We ask at which pressure the volume per atom of CdSiSbN (P3m1) reaches 22.18 Å³ within 0.02 Å³, and answer this with LAK calculations in VASP 6.6.1. We compute this quantity only at 0, 0.5, 1 and 1.5 GPa.

We start at 1.5 GPa and obtain 21.70 Å³. Because pressure lowers the volume per atom and the present value is too low, we choose 1 GPa as the next setting. It gives 21.86 Å³. Drawing a straight line through the two latest results places the target at about 0.00 GPa. At the nearest setting, 0 GPa, we find 22.19 Å³. With this value inside the tolerance around the target of 22.18 Å³, the search concludes.